### Finding the biaxial strain in the (001) plane that gives W3SeS5 (Cm) the wanted minimum direct gap

Using LDA in VASP, I searched for the biaxial strain in the (001) plane at which the minimum direct gap of W3SeS5 (Cm) equals 0.946 eV, within a tolerance of 0.030 eV. The structures were not relaxed in these calculations but had been relaxed with PBE+D3(BJ) before. Please keep in mind that the runs are restricted to 0, +1, +2 and +3 %.

At +2 %, the first calculation gave 0.754 eV.

This value is too low. As one run does not show which way to go, I tried +3 % next, which gave 0.566 eV.

On a straight line through the two latest runs, the target falls at about +1.0 %. The run at +1 %, the closest available, gave 0.962 eV.

With this result the target is met within the tolerance, after three runs.